The aim is the pressure at which ZrN (rock salt) has a Fermi velocity of 10.716 ×10⁵ m/s, within 0.020 ×10⁵ m/s. Runs with PBE in GPAW are used to find it. The crystal structures were relaxed beforehand with PBEsol. The available settings are limited to 0, 2.5, 5 and 10 GPa.

A first calculation at 0 GPa yields 10.549 ×10⁵ m/s. With the extreme setting, the first result was too low. The search therefore continued on the one remaining side with 2.5 GPa, which gave 10.640 ×10⁵ m/s.

A linear estimate points to roughly 4.6 GPa, so the next run is at the nearest setting, 5 GPa. It gives 10.728 ×10⁵ m/s. This is within the tolerance. The search ends after three runs.